SiGe (zinc blende): solving for the pressure that yields a given lattice parameter a

This search looks for the pressure that brings the lattice parameter a of SiGe (zinc blende) to 5.5700 Å within 0.0060 Å, using SIESTA 5.4.2 with WC. Calculations are possible at 0, 1.5, 3, 4.5 and 6 GPa, and at no other settings.

To begin, we calculate at 3 GPa. The result is 5.5184 Å. So far the value is too low, and pressure usually shortens the lattice parameters. That points to 0 GPa as the next setting, and it gives 5.5844 Å. With the target bracketed by 0 GPa and 3 GPa, we pick 1.5 GPa from the range between them and obtain 5.5520 Å. The search ends without a match. The target 5.5700 Å lies between the results for 0 GPa and 1.5 GPa, which are neighbouring settings, but neither result is within the tolerance. The closest is 0 GPa, with 5.5844 Å. A straight line between the two results reaches the target at about 0.7 GPa.

Every run so far appears in the table below, in the order in which it was made.

```
pressure (GPa),a (Å)
3,5.5184
0,5.5844
1.5,5.5520
```